Our question concerns Co2PdRuGe2 (P-6m2): for which pressure is its volume per atom equal to 13.093 Å³, within a tolerance of 0.060 Å³? We answer it by calculation, using Quantum ESPRESSO with PBE. In the present case, a calculation can be run at 0, 5, 10 and 20 GPa only.

The first run, at 0 GPa, gives 13.526 Å³. The current value is too high. From physics we expect the following: pressure lowers the volume per atom. Following this, we continue with 10 GPa and obtain 12.807 Å³. Assuming a straight line through the two most recent points, we expect the target at about 6.0 GPa. The run at 5 GPa, the nearest available setting, gives 13.127 Å³. This is within the tolerance of the target, so the search ends here after three runs.